**A worked example: strain along [010] under uniaxial stress and the uniaxial stress of As2Se3 (C2/m)**

Our question: at what strain along [010] under uniaxial stress does the uniaxial stress of As2Se3 (C2/m) reach −0.76 GPa, within 0.20 GPa? We answer it with rev-vdW-DF2 calculations in VASP. Our choice is limited to -2, -1, +1 and +2 %. Any other setting is outside what we can compute.

Run one, at −2 %, gives −1.78 GPa. We are too low at the moment. Recall that more stretching needs more tensile stress. This points us to −1 %, which gives −0.87 GPa. That is within the tolerance, so the search ends.